The question here is which of 10 crystals of space group P4/mmm that contain platinum has a bulk modulus of 234.8 GPa, to within 3.0 GPa. I calculated the bulk modulus of the candidates one after another with r2SCAN, using VASP 6.6.1. The following table gives the previously calculated volume per atom for each candidate.

| candidate | volume per atom (Å³) |
|---|---|
| NiPt2Sn | 15.2 |
| TaPt | 16.2 |
| Pt2SeS | 17.0 |
| PdPt | 15.1 |
| AuPt | 16.4 |
| MnPt | 15.0 |
| K2PtCl4 | 29.0 |
| AgPt | 16.2 |
| HgPt | 17.8 |
| NiPt | 13.0 |

The choice of candidates was guided by earlier results for crystals of space group P4/mmm that contain platinum, in which a larger volume per atom was mostly accompanied by a lower bulk modulus.

My first calculation was for Pt2SeS, giving 154.6 GPa. With the result too low, I selected NiPt, which has a smaller volume per atom of 13.0 Å³. It yielded 234.1 GPa. The crystal thus meets the criterion, and the search was complete after two runs.